Among 9 crystals of space group P-6m2, we seek one whose density is 5.81 g/cm³ within 0.20 g/cm³, calculating candidates one by one with LDA in SIESTA.

The table gives the known mean atomic mass of every candidate.

```
candidate   mean atomic mass (u)
NbReS4                        68
NiRh3                         92
ReMoTe4                      132
Mg2TeSe                       64
WMo2S6                        63
ZnHgS2                        83
ScIn2Sb2As                    99
BAs                           43
NbReMo2S8                     61
```

Earlier results show a trend among crystals of space group P-6m2: the mean atomic mass and the density mostly rise together, so a higher mean atomic mass points to a higher density. The candidates are chosen accordingly.

Calculation starts with BAs, whose density comes out at 4.02 g/cm³.

Since the result falls short of the target, the next choice is WMo2S6, whose mean atomic mass of 63 u is higher. It yields 6.01 g/cm³.

This is the crystal sought, and the search ends.